We have 10 crystals that contain platinum and want one whose maximum atomic spin moment is 1.2 μB, plus or minus 0.1 μB. One candidate at a time, we calculate it with WC in Quantum ESPRESSO 7.5. Before these calculations, the crystal structures had already been relaxed with PBEsol.

From earlier calculations, we already know the density of states near the Fermi level of each candidate:

| candidate | DOS within 0.2 eV of the Fermi level (states/eV per atom) |
|---|---|
| NiPt (P4/mmm) | 1.471 |
| Fe2CoPt (Cmmm) | 0.886 |
| MnCoPdPt (P4mm) | 0.848 |
| Fe5Pd4Pt (P4/mmm) | 0.634 |
| CoPtRhRu (P4mm) | 1.187 |
| CoCu4Pt (R-3m) | 1.152 |
| Fe2NiPt (Cmmm) | 0.615 |
| Fe3Pt (Cu3Au type) | 1.098 |
| Co2PdPt (C2/m) | 1.052 |
| FeNiPt (Imm2) | 0.815 |

For crystals that contain platinum, the density of states near the Fermi level and the maximum atomic spin moment have mostly moved in opposite directions in earlier results: a higher density of states near the Fermi level, a smaller maximum atomic spin moment. That tells us where to look next.

We start with Fe5Pd4Pt, and its maximum atomic spin moment comes out at 3.0 μB. Too high. We go to a higher density of states near the Fermi level and take CoCu4Pt, whose density of states near the Fermi level is 1.152 states/eV per atom. That gives 1.6 μB. Since that's too high, we look for a higher density of states near the Fermi level. For CoPtRhRu the density of states near the Fermi level is 1.187 states/eV per atom, and the result is 1.5 μB. The value is above the target, so we move to NiPt, with its higher density of states near the Fermi level of 1.471 states/eV per atom. It gives 0.7 μB. Think of it as an interval on the number line, from 1.187 states/eV per atom to 1.471 states/eV per atom. That's where the density of states near the Fermi level ought to be, given the results and the rule behind the search. Every untried candidate lies outside it. The nearest point we actually reached is CoPtRhRu, at 1.5 μB, so the search ends there.